We want the lattice parameter a of PtIr (C2/m) to be 9.1212 Å, within 0.0040 Å. The question is which pressure gives this. Calculations with PBE in VASP 6.6.1 answer it. Calculations are available only at 0, 2, 4, 6 and 8 GPa.

We start at 8 GPa. The result is 9.0871 Å.

The value so far is too low. We know that pressure usually shortens the lattice parameters. So the next setting is 6 GPa, on the side this points to. It gives 9.1047 Å.

Draw a straight line through the last two results. It meets the target near 4.1 GPa. We run at 4 GPa, the closest setting. The result is 9.1229 Å.

That is within the tolerance, and no further run is needed.